The task was to find which of 16 crystals of space group C2/m that contain tellurium had a band gap of 0.72 eV, within 0.07 eV. The band gap was calculated with r2SCAN in the unnamed plane-wave code for one candidate at a time. Earlier calculations had given the formation energy for every candidate. The values were as follows.

```
candidate    formation energy (eV/atom)
ThBaTe4                         −1.4895
Ca2Mg4Te5S                      −1.3400
Sn5PbTe6                        −0.3013
Cs2BiSbTe4                      −0.6752
Sn6Te5Se                        −0.2796
Na2Cu2TeO6                      −1.2790
Cu2Ag2TeO6                      −0.7097
Ca2Mg4Te3S3                     −1.5202
GeSn2Te4                        −0.1310
BeSn2Pb3Te6                     −0.2824
SnPb3Te4                        −0.4466
Sn2Te5                          −0.0969
Mg6Te5Se                        −1.0524
Zn6Te5Se                        −0.2678
MgSn2Pb3Te6                     −0.4940
Zn2Pb3Te4Se                     −0.4278
```

Earlier results for crystals of space group C2/m that contain tellurium showed that those with a higher formation energy mostly had a smaller band gap, and this guided the choice of candidates. Sn6Te5Se was taken first, and its band gap came out at 0.00 eV. With the result too low, we chose Cu2Ag2TeO6, whose formation energy of −0.7097 eV/atom was lower. Its calculation gave 1.11 eV. Drawing a straight line through the last two results gave a formation energy of about −0.5586 eV/atom for the target. We chose MgSn2Pb3Te6, whose formation energy of −0.4940 eV/atom was nearest among those left, and obtained 0.77 eV. This was the crystal we had been looking for, and the search ended there.